## Finding a crystal with a wanted band gap among crystals that contain yttrium

Which of 8 crystals that contain yttrium has a band gap of 2.76 eV, within 0.20 eV? The band gap is calculated with PBE in Quantum ESPRESSO 7.5, one candidate at a time.

Earlier calculations give the mean nearest-neighbour distance of each candidate, as listed below.

| candidate | structure | mean nearest-neighbour distance (Å) |
|---|---|---|
| YAl4BN6 | P3m1 | 1.8541 |
| YAl3O6 | C2/m | 1.8471 |
| YGaN2 | P4/mmm | 2.3300 |
| YScAl2N4 | Pm | 1.9669 |
| Y3NbO7 | Cmmm | 2.1033 |
| NaYSe2 | R-3m | 2.9243 |
| YScSi2O7 | C2 | 1.7397 |
| YTl3 | Cu3Au type | 3.3724 |

Earlier results for crystals that contain yttrium show that those with a larger mean nearest-neighbour distance mostly have a smaller band gap, and this guides the choice.

The first candidate is YAl3O6, and its band gap comes out as 4.42 eV.

Too high, so the search moves to a larger mean nearest-neighbour distance. YGaN2, at 2.3300 Å, gives 0.00 eV.

The last two results, joined by a straight line, suggest a mean nearest-neighbour distance of about 2.0285 Å. Among the remaining crystals, YScAl2N4 at 1.9669 Å is closest. It gives 2.30 eV.

By a straight line through the last two results, the target lies at a mean nearest-neighbour distance of roughly 1.8943 Å. Next is YAl4BN6 (1.8541 Å), with a result of 2.75 eV.

This crystal is the one that was looked for, so the search ends here.